At which strain along [001] under uniaxial stress does the band gap of AlGa3SbAs3 (Cm) come to 1.07 eV, within 0.01 eV? This is determined here by calculations with HSE06@PBE, carried out in GPAW 26.7.0. The crystal structures used here had been relaxed beforehand with r2SCAN. Only the settings -1.6, -0.8, 0, +0.8 and +1.6 % were available for the runs.

A first calculation at +0.8 % returns 0.99 eV.

To learn which way the value moves, a second run is made at 0 %, since the result so far is too low. This run gives 1.05 eV.

Since the change was in the right direction but too small, the next calculation goes further, to -1.6 %, and gives 1.13 eV.

The runs at -1.6 % and 0 % lie on either side of the target, so -0.8 % is calculated next. This gives 1.11 eV.

Both neighbouring settings, -0.8 % and 0 %, miss the tolerance, although the target of 1.07 eV lies between their results. The search therefore reports 0 % as the closest, with 1.05 eV. Interpolating linearly between the two results gives an estimate of about -0.27 %.

All runs are collected in the following table in the order in which they were carried out.

| strain (%) | band gap (eV) |
|---|---|
| 0.8 | 0.99 |
| 0 | 1.05 |
| -1.6 | 1.13 |
| -0.8 | 1.11 |